# Dependence of the band gap of Si5GeN8 (Cc) on the biaxial strain in the (001) plane

To determine the biaxial strain in the (001) plane at which Si5GeN8 (Cc) attains a band gap of 4.79 eV, within 0.04 eV, a series of r2SCAN calculations was carried out in GPAW 26.7.0. Calculations are available only at -1, 0, +1 and +2 %, so the search is confined to these settings.

The value obtained at +2 %, the starting point, is 4.45 eV. With the first run placed at one end of the range of settings and its result too low, the remaining candidates all lay on one side, and the following run, at +1 %, gave 4.69 eV. A further step in the same direction, to 0 %, yields 4.90 eV. No available setting meets the target of 4.79 eV within the tolerance. It falls between the results of the adjacent settings 0 % and +1 %, of which +1 % comes closest with 4.69 eV. Linear interpolation between them places the target at roughly +0.5 %.